Search across 12 crystals that contain oxygen. Target band gap: 0.829 eV ± 0.100 eV. Each candidate is run with PBE+D3 in CP2K 2026.2. Available beforehand: mean atomic mass for every candidate.

```
candidate,structure,mean atomic mass (u)
SnSiO4,C2,35.13
GeO2,P4_12_12,34.88
Al2O3,R-3c,20.39
KBrO3,R3m,33.40
LaAgO2,P6_3/mmc,69.69
Ba2In2O5,Ima2,64.92
SnO2,P3_221,50.24
LiP2HO6,R32,16.59
MgZnCdO3,Cm,41.68
CuSn3O4,Pmm2,60.46
AgBiO2,P6_3/mmc,87.21
Ca4SnPbO8,P2/m,43.87
```

Among crystals that contain oxygen, earlier results link a higher mean atomic mass to a smaller band gap in most cases. The search uses this to pick the next candidate.

The first crystal calculated is SnO2, with a band gap of 1.853 eV. The result is above target, so Ba2In2O5, with a higher mean atomic mass of 64.92 u, is next. It gives 0.821 eV. Target met. This crystal ends the search after two runs.